To find the biaxial strain in the (0001) plane that gives GeBi2Te4 (R-3m) a density of 7.24 g/cm³ (within 0.01 g/cm³), we ran a series of rev-vdW-DF2 calculations in VASP 6.6.1. Keep in mind that the calculations are available at -1, 0, +1 and +2 % and at no other settings.

Starting at +2 %, we obtain 7.18 g/cm³. The current value is too low, and stretching a crystal usually lowers its density. This points to +1 % as the next setting. The run gives 7.24 g/cm³. This run, at +1 %, gives 7.24 g/cm³ and meets the target. We stop here after two runs.